Here the question is at what share of Si replaced by Ge the mean nearest-neighbour distance of SiC (zinc blende) comes to 1.9757 Å within 0.0050 Å, and it is answered by r2SCAN calculations run in VASP 6.6.1. Only the settings 0, 25, 50, 75 and 100 % were accessible in the calculations.

A value of 1.9145 Å is obtained in the first run, at 50 %. A second run at 0 % is needed, since the first value lies below the target and says nothing about the direction. It returns 1.8859 Å. Reversing direction after the last step, the calculation at 75 % gives 1.9279 Å. Since the previous step helped but fell short, 100 % is tried next and gives 1.9791 Å. The result meets the target of 1.9757 Å within the tolerance, which ends the search.

For reference, the runs discussed above are summarized below in chronological order.

| share replaced (%) | mean nearest-neighbour distance (Å) |
|---|---|
| 50 | 1.9145 |
| 0 | 1.8859 |
| 75 | 1.9279 |
| 100 | 1.9791 |